Tuning the mean nearest-neighbour distance of CuAg2Sn (Pmn2_1) by pressure

At which pressure does the mean nearest-neighbour distance of CuAg2Sn (Pmn2_1) come to 2.78 Å, within 0.01 Å? We answer this with calculations using PBEsol in VASP. Only the settings 0, 4, 8 and 12 GPa were available for the calculations.

Starting with 0 GPa, we get 2.81 Å.
The value so far is too high. Since pressure usually brings the atoms closer together, the next setting should lie on the side that corrects this, so we try 4 GPa, which gives 2.78 Å.
The result is within the tolerance, so the search is complete after two runs in total.